The aim is to find the pressure at which the lattice parameter c of KLuS2 (R-3m) reaches 21.856 Å, within 0.020 Å. This is determined with r2SCAN calculations in VASP. Runs are available at 0, 0.5, 1 and 2 GPa and at no intermediate or further settings.

The first calculation is done at 0.5 GPa and gives 21.820 Å. So far the result is too low. From physics, pressure usually shortens the lattice parameters. Accordingly, 0 GPa was run next, and it gave 21.911 Å. The target of 21.856 Å lies between the results for 0 GPa and 0.5 GPa, which are neighbouring settings, but neither result is within the tolerance. The closest is 0.5 GPa, with 21.820 Å. A straight line between the two results reaches the target at about 0.30 GPa.